# Finding the biaxial strain in the (0001) plane at which Ga4Se3S (P3m1) reaches a target minimum direct gap

Using HSE06@PBE in GPAW, we look for the biaxial strain in the (0001) plane that brings the minimum direct gap of Ga4Se3S (P3m1) to 2.05 eV, within 0.06 eV. The starting point is a set of structures relaxed with r2SCAN+D3(BJ), a different method from the one behind these results. Keep in mind, though, that runs are possible at -4.5, -3, -1.5 and 0 % and nowhere in between.

First we try 0 %. That gives 1.67 eV.

An extreme setting was tried first, and its value is too low. The search therefore moves to the remaining side, starting with −3 %, which yields 2.50 eV.

From the last two runs, a straight line suggests about −1.4 %. So −1.5 % is next, being the nearest we have, and it comes out at 2.07 eV.

That is close enough, and with three runs made the search is finished.